Among 9 crystals of space group Cmmm, which one has a longitudinal speed of sound of 6.8 km/s, within 0.1 km/s? We calculate the longitudinal speed of sound one candidate at a time with PBEsol in the unnamed code. The earlier calculations give us the volume per atom of every candidate, as the table shows:

<table>
<tr><th>candidate</th><th>volume per atom (Å³)</th></tr>
<tr><td>Ta2SiGe</td><td>15.912</td></tr>
<tr><td>Ta2CuRu</td><td>15.052</td></tr>
<tr><td>VSnO4</td><td>10.928</td></tr>
<tr><td>ThWB4</td><td>11.135</td></tr>
<tr><td>NbW</td><td>16.430</td></tr>
<tr><td>ThMoB4</td><td>11.116</td></tr>
<tr><td>Al3FeNi4</td><td>11.527</td></tr>
<tr><td>Ta3VC4</td><td>10.467</td></tr>
<tr><td>YWO4</td><td>12.839</td></tr>
</table>

Earlier results for crystals of space group Cmmm show that a larger volume per atom mostly goes with a lower longitudinal speed of sound, and we use that to pick the next candidate. The first candidate is Ta3VC4, with a longitudinal speed of sound of 7.1 km/s. The result is too high, so a crystal with a larger volume per atom comes next: ThWB4, with a volume per atom of 11.135 Å³. It gives 6.8 km/s. So this is the crystal we were looking for.